Which of 12 single layers had an ionisation energy of 5.780 eV, within 0.070 eV? To find out, we calculated the ionisation energy of one candidate at a time, using MS2 in GPAW. We began by looking up the band gap of each candidate, which earlier calculations had already provided. These values are collected here.

```
candidate  band gap (eV)
PtSe2               1.53
VSe2                0.52
GaN                 2.18
WMoSe4              1.55
CdI2                2.86
BN                  4.93
WTe2                1.24
WMoS4               1.77
PtS2                2.12
MgI2                4.25
WMoTe4              1.20
AlN                 3.20
```

We used a trend seen in earlier results for single layers: those with a larger band gap mostly had a higher ionisation energy. This guided which candidate we picked.

We began with PtS2 and obtained an ionisation energy of 6.588 eV.

We were above the target. Following the rule of thumb, we tried VSe2, whose band gap of 0.52 eV is smaller. The result was 5.785 eV.

This crystal met the target of 5.780 eV within the tolerance, so we stopped.